Selecting among crystals with the Heusler structure by linear thermal expansion coefficient at 300 K

Among 11 crystals with the Heusler structure, the one with a linear thermal expansion coefficient at 300 K of 12.8 ×10⁻⁶/K, within 0.7 ×10⁻⁶/K, was sought by calculating one candidate after another with LDA in VASP. For each candidate, the bulk modulus is already known from previous calculations and is shown below.

| candidate | bulk modulus (GPa) |
|---|---|
| Mg2AgRh | 110.23 |
| LiAlCu2 | 106.64 |
| Li2MgTl | 34.57 |
| TiNbRu2 | 258.58 |
| LiGa2Ir | 150.21 |
| LiPd2Sn | 138.53 |
| Li2MgPb | 35.35 |
| LiAlAu2 | 124.21 |
| LiPd2Ge | 155.55 |
| Li2MgIn | 36.73 |
| LiGa2Rh | 134.07 |

For crystals with the Heusler structure, previous results indicate that the linear thermal expansion coefficient at 300 K is mostly smaller when the bulk modulus is higher, and the search made use of this.

LiAlCu2 is taken first, and its linear thermal expansion coefficient at 300 K comes to 16.9 ×10⁻⁶/K. The value is too high, which points to a crystal with a higher bulk modulus, and LiPd2Sn, whose bulk modulus is 138.53 GPa, yields 12.9 ×10⁻⁶/K. This is the crystal that was sought, and the search ends here.